**Searching point defects in crystals that contain selenium for a target change in volume per atom**

The target is a change in volume per atom of -1.626 %, within 0.200 %. There are 10 point defects in crystals that contain selenium to choose from. Candidates are calculated one by one, using PBEsol in the unnamed code.

Earlier calculations give the distance to the site's neighbours of each candidate. The table lists them.

\begin{tabular}{lrrr}
\hline
candidate & crystal structure & defect & mean distance to neighbours (Å) \\
\hline
InAgSe2 & I-42d & P-doped, cell of 40 atoms & 2.4413 \\
Zn3Al2Se6 & R3 & I-doped, cell of 44 atoms & 2.8928 \\
MgCu3Se2S2 & P3m1 & Bi-doped, cell of 32 atoms & 2.6351 \\
Cd2TeSe & P3m1 & Zn-doped, cell of 32 atoms & 2.5859 \\
Cd3Hg2SeS4 & I-4m2 & Zn-doped, cell of 30 atoms & 2.3442 \\
RuPSe & P2\_1/c & 25\% Te & 2.5334 \\
Sc2Ge2Te4Se & Cm & Sn-doped, cell of 36 atoms & 3.0364 \\
Cd2SeS & P-4m2 & I-doped, cell of 32 atoms & 2.9906 \\
CdSe & Cmc2\_1 & 25\% As, −0.8\% biaxial strain in the (11-20) plane & 2.5858 \\
Ti3Se4 & P6\_3/m & Cl-doped, cell of 28 atoms & 2.5308 \\
\hline
\end{tabular}

The choice is guided by earlier results. In point defects in crystals that contain selenium, the distance to the site's neighbours and the change in volume per atom mostly rise together. A larger distance to the site's neighbours points to a larger change in volume per atom. First comes P-doped InAgSe2. Its result is -0.899 %. This lies above the target. A smaller distance to the site's neighbours should help. Zn-doped Cd3Hg2SeS4 is taken next, with a distance to the site's neighbours of 2.3442 Å. The result is -1.636 %. Zn-doped Cd3Hg2SeS4 reaches -1.636 %, close enough to -1.626 %. It took two runs to find it.